We search 15 crystals of space group P2/m for one with a degree of spin polarisation near the Fermi level of 63.8 % to within 3.0 %, running PBE+D3(BJ) calculations in GPAW one candidate at a time.

The table below lists the volume per atom for every candidate, taken from earlier calculations.

```
candidate  volume per atom (Å³)
VBiSe4                   23.126
VBiTe4                   28.333
VPtS4                    17.372
HfVS4                    18.860
NbVSe4                   19.889
VAlSe4                   20.205
VSbSe4                   22.450
VAlTe4                   25.320
TaVTe4                   24.666
HfVSe4                   21.458
VInSe4                   22.002
VPtSe2S2                 18.826
VPtSe4                   20.009
VPtTe4                   24.560
FeCoO4                   10.358
```

For crystals of space group P2/m, earlier results suggest a simple guide: a larger volume per atom usually comes with a lower degree of spin polarisation near the Fermi level.

The search begins with FeCoO4, which gives 86.3 %.

That is too high, so the next candidate should have a larger volume per atom: VPtS4, with 17.372 Å³. It gives 75.5 %.

A straight line through the last two results puts the target at a volume per atom of about 24.971 Å³. Of the crystals left, TaVTe4 comes nearest, at 24.666 Å³, and gives 13.1 %.

The last two results, joined by a straight line, call for a volume per atom of about 18.740 Å³. We take VPtSe2S2, the nearest remaining match at 18.826 Å³, and get 63.9 %.

This is close enough, so the search ends with this crystal after four runs.